This report tracks a search among 10 crystals of space group C2/m for a density of 9.40 g/cm³ within 0.40 g/cm³, using PBE in VASP, one candidate per run.

The mean atomic mass of each candidate is already known:

```
candidate  mean atomic mass (u)
Al2As5                    61.22
MoSi4                     41.66
Hf                       178.49
ScAl4                     30.58
Sn2H3Br                   53.39
Mo                        95.95
Ca                        40.08
Y2GeS4                    54.10
AlH                       13.99
Hf3C2                    111.90
```

Earlier results show that for crystals of space group C2/m the mean atomic mass and the density mostly rise together: a higher mean atomic mass, a higher density. The choice follows this rule.

Run 1, Hf: 13.15 g/cm³.

This is too high, so next is a crystal with a lower mean atomic mass: Hf3C2, with 111.90 u. It gives 12.42 g/cm³.

Too high. We move to a lower mean atomic mass and take Al2As5 (61.22 u), which gives 4.18 g/cm³.

The last two results, joined by a straight line, point to a mean atomic mass near 93.33 u. Among those left, Mo at 95.95 u is closest, and it gives 9.66 g/cm³.

This crystal is therefore the one looked for. Search complete after four runs.